**Searching crystals that contain chlorine for a chosen mean nearest-neighbour distance**

Here is our question. Which of 9 crystals that contain chlorine has a mean nearest-neighbour distance of 2.6929 Å, within 0.0200 Å? We calculate the mean nearest-neighbour distance for one candidate at a time, using r2SCAN in GPAW. Each candidate has a known mean atomic mass. The following table lists them.

```
candidate	mean atomic mass (u)
Rb3ScCl6 (Fm-3m)	51.41
Cs3Br2Cl (P-6m2)	99.00
NaAgCl2 (P4/mmm)	50.44
K2SnI4BrCl (I4mm)	91.10
CsSnIBrCl (Pmmm)	98.77
CsTlCl3 (cubic perovskite)	88.73
InCl (rock salt)	75.13
Cs2SnPCl (P-6m2)	90.19
Li4Br3Cl (Pm-3m)	37.87
```

The mean atomic mass is a good guide here. For crystals that contain chlorine, earlier results show that a higher mean atomic mass mostly means a larger mean nearest-neighbour distance. We choose candidates with this in mind.

The search starts at CsTlCl3. There the mean nearest-neighbour distance is 2.9780 Å. The result is above what we want. We turn to InCl, which has a lower mean atomic mass of 75.13 u. Its calculation gives 3.1798 Å. The result for InCl is a surprise. It lies further from the target, although the mean atomic mass suggested otherwise. The mean atomic mass is not the only factor. The search continues. We are above the target, so the next crystal should have a lower mean atomic mass. Li4Br3Cl fits, with 37.87 u, and gives 2.7051 Å. This crystal is the one we wanted. The search ends after three runs.